This section asks what pressure brings the lattice parameter c of Rh (hcp) to 4.358 Å. A tolerance of 0.001 Å applies, and the calculations use r2SCAN in GPAW. The accessible settings are limited to 0, 1.5, 3, 4.5 and 6 GPa.

The first setting tried is 4.5 GPa. It gives 4.351 Å. Because pressure usually shortens the lattice parameters, the search can respond to a value that is too low in a definite way. It continues with 3 GPa. That run gives 4.358 Å. This result is within the tolerance. No further run is needed.